The volume per atom of Ru (hcp) depends on the pressure. We seek the setting that gives 13.142 Å³, within 0.020 Å³, using calculations with PET-MAD-S 1.6 in UPET 0.3.1. Only the settings 0, 2.5, 5, 7.5 and 10 GPa may be used for runs. Intermediate values are not accessible.

The first run, at 0 GPa, gives 13.515 Å³.

As the value found so far is too high and pressure lowers the volume per atom, the search continues with 2.5 GPa. The result at this setting is 13.389 Å³.

Drawing a straight line through the two most recent points, we expect the target at roughly 7.4 GPa. The closest setting we can use is 7.5 GPa. It gives 13.155 Å³.

This lies within the tolerance of the target, and the search ends here after three runs.